Sought is the share of Mo replaced by Ag that brings the lattice parameter b of MoP2 (Cmc2_1) to 11.28 Å, to within 0.01 Å, as calculated with r2SCAN in VASP. At settings other than 0, 8.33, 12.5 and 25 %, no runs are possible.

A first calculation at 12.5 % yields 11.31 Å.

Too high so far. A second run at 8.33 %, needed to see the direction, gives 11.28 Å. This is within the tolerance, so the search ends here.